# Minimum direct gap of ZnSe (wurtzite) as a function of thickness of a film with (10-10) faces

Calculations with HSE06@PBE in GPAW are used to find the thickness of a film with (10-10) faces at which ZnSe (wurtzite) has a minimum direct gap of 2.63 eV, within 0.03 eV. The geometries used here were obtained from an earlier relaxation with PBEsol. Only the settings 3.4, 6.9, 10.3 and 13.8 Å are available for runs.

The first run, at 6.9 Å, gives 2.86 eV.

A second run at 13.8 Å is needed, because the first value is too high and one run gives no direction. It yields 2.65 eV.

With this, 2.63 eV is reached within the tolerance, and no further setting is tried.